Using PBEsol in Quantum ESPRESSO, runs on Mg2HgSeS2 (P3m1) are made at several values of share of S replaced by Te until the lattice parameter a comes to 4.490 Å, within 0.020 Å. It should be recorded that runs were possible at 0, 12.5, 50, 87.5 and 100 % and at no other settings.

A first calculation was made at 12.5 %. It gave 4.164 Å. The value falls short of the target, and one run alone does not indicate the direction. A second run at 87.5 % gave 4.437 Å. The direction was correct but the step too small. Continuing to 100 % gave 4.483 Å. The result agrees with the target of 4.490 Å within the tolerance, so no further runs are needed. The search took three runs.